Locating a wanted Young's modulus among crystals of space group R-3c

Which of the 12 crystals of space group R-3c reaches a Young's modulus of 329.20 GPa, within 10.00 GPa, follows from calculations with PET-OMAD-S in UPET, run for one candidate at a time.

Earlier calculations give the volume per atom of each candidate, as the following table lists.

```
candidate  volume per atom (Å³)
ZnCO3                      9.33
Al2Se3                    20.37
Al2O3                      8.57
Al2S3                     17.09
InF3                      15.31
ScBO3                      9.94
AlBO3                      7.94
Zr3C2                     15.07
LiNO3                      9.46
Ga2O3                      9.72
AlCl3                     20.02
CdCO3                     11.43
```

Among crystals of space group R-3c, a larger volume per atom mostly goes with a lower Young's modulus, according to earlier results. The search uses this to choose candidates.

1. A calculation for AlCl3, the first candidate, gives a Young's modulus of 79.62 GPa.
2. The value is too low, so ZnCO3, with a smaller volume per atom of 9.33 Å³, comes next and gives 151.14 GPa.
3. That is too low, so the next candidate has a smaller volume per atom: AlBO3, with a volume per atom of 7.94 Å³. It gives 328.27 GPa.

The crystal therefore fits the target, which ends the search.